Using PET-MAD-S 1.6 in UPET 0.3.1, the density is calculated for one candidate after another, in order to find which of 13 crystals that contain nitrogen reaches 10.15 g/cm³ within 0.30 g/cm³. The candidates are listed below together with their known mean atomic mass.

| candidate | mean atomic mass (u) |
|---|---|
| GaInBN3 (P3m1) | 40 |
| LaVN2F2 (Imma) | 43 |
| Hf2Ti3N5 (I4/mmm) | 57 |
| HfSi4GeN8 (I-4) | 34 |
| Al4As3N (Amm2) | 43 |
| Hf2Ti2CN3 (Pmm2) | 63 |
| AlGa3P2N2 (Cmm2) | 41 |
| TiAlCN (P3m1) | 25 |
| HfNF (half-Heusler) | 70 |
| Ti4Mo2CN (P-3m1) | 51 |
| SrZn2N2 (P-3m1) | 49 |
| Sc3AlN4 (P2_1/m) | 27 |
| VW7N8 (P3m1) | 91 |

Since earlier results for crystals that contain nitrogen show that a higher mean atomic mass mostly accompanies a higher density, this relation serves as a guide in choosing among the candidates.

Starting with Ti4Mo2CN, the calculated density is 6.39 g/cm³. The result lies below the target. The next choice is therefore HfNF, whose mean atomic mass of 70 u is higher. Its result is 10.36 g/cm³. With 10.36 g/cm³, HfNF meets the target of 10.15 g/cm³. In total, two runs were needed.